Search among crystals of three elements for a target effective hole mass

Calculations with PBEsol in GPAW 26.7.0 are made for one candidate after another, to find which of 13 crystals of three elements has an effective hole mass of 0.318 mₑ within 0.040 mₑ.

From earlier calculations, the candidates have the following values of band gap.

```
candidate,band gap (eV)
MgZn5S6 (R3),2.27
CsLuSe2 (R-3m),1.58
Zr3HfO8 (P2),4.33
Hf3Ge3N8 (C2),1.67
Si3SnO8 (Immm),3.55
GeSnS4 (I-4),1.97
Lu2Zr2O7 (Fd-3m),2.23
Mg3CdO4 (P3m1),1.17
NaInTe2 (I4/mcm),0.54
TlSbI4 (Cmmm),0.44
ZnCd3Se4 (P3m1),0.57
Cu8SO3 (P-42m),0.68
RbScH4 (I-4m2),0.47
```

Within crystals of three elements, earlier data show that crystals with a larger band gap mostly also have a larger effective hole mass. This is used to direct the search.

First, Hf3Ge3N8 is calculated, giving 0.846 mₑ. The value lies above the target. The next candidate has a smaller band gap: NaInTe2, at 0.54 eV, which gives 0.459 mₑ. Since the result is too high, TlSbI4 is chosen next for its smaller band gap of 0.44 eV. The result is 0.332 mₑ. This crystal fulfils the requirement. No further candidates are examined.